The pressure is varied until the calculated elastic constant C33 of LaAgSb2 (P4/nmm) comes within 2 GPa of 123 GPa. All runs use PET-OMAD-S in UPET 0.3.1. The admissible settings for a run are limited to 0, 2, 4 and 8 GPa.

Starting at 0 GPa, the calculation gives 91 GPa. The value from the first run was too low, and that run already used an extreme setting. So the search can only go one way. 4 GPa comes next and gives 106 GPa. A linear estimate from the last two runs places the target near 8.5 GPa. The closest available setting is 8 GPa, which gives 122 GPa. This satisfies the tolerance. In total the search comprised three runs.